Which of 13 crystals that contain selenium has a volume per atom of 30.3 Å³, within 0.6 Å³? The volume per atom is calculated with PBE in the unnamed code, one candidate at a time.

The table below lists the mean atomic mass of every candidate, known beforehand.

<table>
<tr><th>candidate</th><th>structure</th><th>mean atomic mass (u)</th></tr>
<tr><td>SbSe5</td><td>R-3m</td><td>86.10</td></tr>
<tr><td>Al3SiSe</td><td>P3m1</td><td>37.60</td></tr>
<tr><td>BeSeO4</td><td>P6_3mc</td><td>25.33</td></tr>
<tr><td>Be3Se2S</td><td>I-4m2</td><td>36.17</td></tr>
<tr><td>SnSe2</td><td>I4_1/amd</td><td>92.22</td></tr>
<tr><td>CdSe</td><td>Pm-3n</td><td>95.69</td></tr>
<tr><td>In4PtSe</td><td>P4/mmm</td><td>122.22</td></tr>
<tr><td>Ge3Se2</td><td>R-3c</td><td>75.17</td></tr>
<tr><td>ZnRhSe3</td><td>cubic perovskite</td><td>81.04</td></tr>
<tr><td>W2Se3</td><td>P-3m1</td><td>120.92</td></tr>
<tr><td>Zn4Se3S</td><td>P-43m</td><td>66.31</td></tr>
<tr><td>HfTeSe5</td><td>R32</td><td>100.14</td></tr>
<tr><td>BeSe</td><td>rock salt</td><td>43.99</td></tr>
</table>

The choice of candidate rests on a trend from earlier results for crystals that contain selenium. Those with a higher mean atomic mass mostly show a larger volume per atom. Starting with Al3SiSe, the volume per atom comes out as 20.3 Å³. The result is too low. With a higher mean atomic mass of 86.10 u, SbSe5 is next and gives 29.4 Å³. Linear estimate for the mean atomic mass: about 90.90 u. The nearest remaining candidate, SnSe2 at 92.22 u, gives 30.4 Å³. The match is within the tolerance, so the search over crystals is complete.